### SiO2 (P3_221): band gap against thickness of a film with (0001) faces

At which thickness of a film with (0001) faces does the band gap of SiO2 (P3_221) reach 5.31 eV, within 0.01 eV? Calculations with HSE06@PBE in GPAW answer this. Before these calculations, the structures were relaxed with PBE. We can run the calculation at 5.5, 7.4, 9.2 and 11 Å only.

The first run is at 11 Å. It gives 5.55 eV. The first value was too high, and it came from an end setting. Only one direction is open. The next run uses 7.4 Å and gives 5.41 eV. The direction was right, but the step was too short. So we go on to 5.5 Å. The result is 5.31 eV. That is close enough. The search took three runs.

All runs described above are listed here in order.

| thickness (Å) | band gap (eV) |
|---|---|
| 11 | 5.55 |
| 7.4 | 5.41 |
| 5.5 | 5.31 |